Using VASP with PBEsol, we search for the strain along [010] under uniaxial stress that brings the density of Ti2TaVSi6Ge2 (C2) to 6.50 g/cm³ within 0.01 g/cm³. Only the settings -3, -2, -1 and 0 % are admissible for the calculations.

At -1 %, the initial calculation yields 6.40 g/cm³. -3 % is chosen next because the value is too low and stretching a crystal usually lowers its density. This run gives 6.50 g/cm³. The result is close enough to the target of 6.50 g/cm³, so no further runs are needed.